The aim here is to find the biaxial strain in the (11-20) plane at which the mean nearest-neighbour distance of Sr3ZrTi2O9 (P-3m1) reaches 2.0989 Å within 0.0010 Å, using PBEsol calculations in VASP. Runs are available at -1.5, -0.75, 0, +0.75 and +1.5 % and at no other settings, which means the setting in question can only be one of these.

The first run, at 0 %, gives 2.1175 Å. It is known that stretching a crystal usually moves its atoms apart. With the current value too high, this pointed the search toward -0.75 %, and the run there gave 2.1085 Å. Drawing a straight line through the two most recent points puts the target at roughly -1.55 %, and the run at -1.5 %, the nearest available setting, yields 2.0993 Å. This lies within the tolerance, so the search ends here after three runs.